A search was made for the strain along [1-100] under uniaxial stress at which the volume per atom of HfTaSnTe6 (P3m1) equals 29.88 Å³ to within 0.04 Å³, using rev-vdW-DF2 as implemented in VASP. Calculations are available only at -3, -1.5, 0, +1.5 and +3 %, so the search is confined to these settings.

The search begins at -3 %, where the value is 29.22 Å³. It is known that stretching a crystal usually gives it more volume. As the result so far was too low, the search continued with -1.5 %, yielding 29.46 Å³. A straight line through the last two results reaches the target at about +1.1 %. The nearest available setting is +1.5 %, which gives 29.90 Å³. This is close enough to the target of 29.88 Å³, and the search ended after three runs.